## Solving for the share of Si replaced by Ge at which Mn2RuSi (F-43m) reaches a target density

At which share of Si replaced by Ge does the density of Mn2RuSi (F-43m) come to 8.30 g/cm³, within 0.05 g/cm³? We answer this with SevenNet-l3i5 calculations in SevenNet 0.13.0. The search is limited to the settings 0, 25, 50, 75 and 100 %.

The search begins at 25 %. This gives 8.41 g/cm³. The result exceeds the target. We need a second point to see the trend. At 50 %, the value is 8.66 g/cm³. Wrong direction. The next run is at 0 %, on the other side. It returns 8.17 g/cm³. No available setting meets the target of 8.30 g/cm³. It falls between the results for 0 % and 25 %. These two settings are neighbours. Neither is close enough. The nearer one is 25 % at 8.41 g/cm³. Linear interpolation puts the target near 14 %.